## Choosing pressure to set the lattice parameter a of Sr2RhO4 (I4/mmm)

Using PBEsol in VASP, I look for the pressure at which Sr2RhO4 (I4/mmm) reaches a lattice parameter a of 3.737 Å, within 0.007 Å. Runs are available at 0, 5, 10 and 20 GPa and at no other settings.

Starting at 10 GPa, I get 3.796 Å. So far the result is too high. Because pressure usually shortens the lattice parameters, the next run used 20 GPa. It gives 3.737 Å. The value is close enough to 3.737 Å, so I end the search after two runs.